## Target effective electron mass: a search among crystals of space group Cm that contain oxygen

The aim is to find, among 9 crystals of space group Cm that contain oxygen, one with an effective electron mass of 1.4 mₑ within 0.1 mₑ. Candidates are calculated one by one using PBE in GPAW. Each candidate's minimum direct gap has already been calculated. The values are summarised in the table below.

| candidate | minimum direct gap (eV) |
|---|---|
| ZnCdSn4O6 | 1.44 |
| SrZrO3 | 3.69 |
| MgZnCdO3 | 0.79 |
| ZnCdSn2O6 | 1.08 |
| Hg4B3SbO10 | 1.62 |
| MgZn3Cd2O6 | 0.58 |
| MgZrTa2O8 | 3.34 |
| MgH4BrClO2 | 4.47 |
| MgZn3O4 | 1.27 |

Among crystals of space group Cm that contain oxygen, a larger minimum direct gap has mostly gone with a larger effective electron mass in earlier results. The search uses this to decide which candidate to try. The search starts with ZnCdSn4O6. Its effective electron mass comes out at 0.8 mₑ. Since the value is too low, MgZrTa2O8 is tried next because of its larger minimum direct gap of 3.34 eV. Its result is 1.4 mₑ. This is the crystal the search was looking for, so it ends here.